### Finding the shear strain between [001] and [100] that gives ZrHf3O8 (Cmmm) a target minimum direct gap

Target: a minimum direct gap of 3.501 eV for ZrHf3O8 (Cmmm), within 0.004 eV. I vary the shear strain between [001] and [100] and calculate with LDA, using SIESTA. The geometries come from an earlier PBE relaxation. The available settings are 0, +1.8, +3.6 and +5.4 %, and nothing in between.

Starting point +5.4 %. Result: 3.410 eV. Since the first run sat at an extreme setting and gave too low a value, only one direction is left to search. The next run used +1.8 %. It gave 3.489 eV. The last step went the right way, only not far enough. At 0 % the result is 3.499 eV. That is within the tolerance, so I stop here.